Below, 10 crystals that contain magnesium are examined one at a time until one has a band gap within 0.100 eV of 0.855 eV. Each band gap is calculated with PBE in VASP. We already have the formation energy of every candidate from earlier calculations. These values are:

```
candidate	structure	formation energy (eV/atom)
MgCdS2	R-3m	-0.946
LiMgSn	P6_3/mmc	-0.238
MgSnP2	I-42d	-0.329
MgCuAsBr	P4/mmm	-0.272
BaSrMg4Sb4	P-3m1	-0.764
MgZr4AlC2	P-6m2	-0.606
Mg3Se2S	P3m1	-1.300
Mg8As4Br3Cl	R-3m	-0.902
NaLiMg2V2O8	Amm2	-2.493
MgAlAu	half-Heusler	-0.441
```

We rely on a trend seen in earlier results for crystals that contain magnesium. Those with a higher formation energy mostly have a smaller band gap. We start with MgCdS2. Its band gap is 1.375 eV. The result lies above the target, so the search moves to a higher formation energy. MgZr4AlC2, at -0.606 eV/atom, gives 0.000 eV. A straight line through the two latest results meets the target at a formation energy of about -0.817 eV/atom, so the next candidate is BaSrMg4Sb4, at -0.764 eV/atom. It yields 0.868 eV. This crystal is the one the search was for. It took three runs to find it.